# Biaxial strain in the (0001) plane needed for a chosen longitudinal speed of sound in SiC (P3m1)

The aim here is to find the biaxial strain in the (0001) plane at which SiC (P3m1) has a longitudinal speed of sound of 11.96 km/s, to within 0.02 km/s. The runs were done with PBEsol in Quantum ESPRESSO 7.5. Bear in mind that we can only look at -1.5, -0.75, 0, +0.75 and +1.5 %, since those are the settings for which runs can be done here.

A first calculation at -0.75 % yields 11.86 km/s. The result lies below the target. To learn which way to move, a second run was made at +0.75 %, and it gives 11.66 km/s. A straight-line estimate through the last two runs lands at about -1.50 %. Since -1.5 % is the nearest available setting, that was run next, giving 11.96 km/s. This is within the tolerance of the target, so the search stops here after three runs.